Using SevenNet 0.13.0 with SevenNet-l3i5, the shear modulus is calculated for one of 12 crystals that contain carbon after another, until one comes within 4.0 GPa of 67.2 GPa. For each candidate, the formation energy is known from earlier calculations:

```
candidate    structure  formation energy (eV/atom)
ZnCr4GeC2        P-6m2                      -0.177
Ta5AlSiC3          R3m                      -0.590
TiCrC2            R-3m                      -0.410
HfAl4C4          P-3m1                      -0.349
LiAuB2C2         P-3m1                      -0.077
Zr3Mo3Si2C4      P-3m1                      -0.477
Zr2TiVC4          Pmmm                      -0.588
Nb2BC             R-3m                      -0.576
Si6SnC5           P31m                       0.274
Ti3VCN3           P4mm                      -1.379
NbVSi3C5          P3m1                      -0.046
ZrHfAl4C5          R3m                      -0.439
```

For crystals that contain carbon, earlier results point to a simple pattern: the formation energy and the shear modulus tend to move in opposite directions. A higher formation energy mostly means a lower shear modulus, and the choice follows from that.

Starting with Ti3VCN3, the calculation gives 143.6 GPa. To bring the value down, a crystal with a higher formation energy is needed. Ta5AlSiC3, with a formation energy of -0.590 eV/atom, gives 81.7 GPa. A linear estimate from the last two results points to a formation energy of about -0.405 eV/atom. TiCrC2, at -0.410 eV/atom, is the nearest of those left, and its result is 124.5 GPa. Against the rule of thumb, TiCrC2 ends up further from the target. Clearly the formation energy is not the only thing that matters here, so the search continues. Since the result is above the target, a crystal with a higher formation energy comes next. Si6SnC5, at 0.274 eV/atom, gives 68.8 GPa. So this is the crystal in question, and the search stops after four runs.